## Choice of a crystal among crystals of space group P6_3/mmc that contain cobalt by density of states near the Fermi level

Which of 8 crystals of space group P6_3/mmc that contain cobalt has a density of states near the Fermi level of 2.0 states/eV per atom, within 0.1 states/eV per atom? The density of states near the Fermi level is calculated with LDA in GPAW, one candidate at a time. The geometries used here had been relaxed with r2SCAN.

The mean atomic mass of each candidate is already known:

```
candidate  mean atomic mass (u)
Co2Sn                        79
Co2Si                        49
InCo2                        78
Co2Ge                        63
CsCoCl3                      60
Co3Si                        51
CoCu3                        62
CoNi3                        59
```

The search is guided by a trend seen in earlier results for crystals of space group P6_3/mmc that contain cobalt: where the mean atomic mass is higher, the density of states near the Fermi level is mostly higher as well.

For the first candidate, Co3Si, the density of states near the Fermi level comes out as 1.1 states/eV per atom. To raise the result, a crystal with a higher mean atomic mass is taken: InCo2 (78 u). Its result is 2.0 states/eV per atom. This crystal meets the target of 2.0 states/eV per atom within the tolerance and is the one that was looked for.